We want the pressure at which TaVS5 (I4mm) has a lattice parameter a of 6.3252 Å. A deviation of up to 0.0009 Å is acceptable. The calculations use PET-OMat-S in UPET 0.3.1. Runs are available only at 0, 0.5, 1 and 1.5 GPa.

The search starts at 0 GPa, which gives 6.3330 Å.

So far the value is too high. We know that pressure usually shortens the lattice parameters. The search therefore moves to 0.5 GPa. The result is 6.3257 Å. This meets the target within the tolerance. The search took two runs.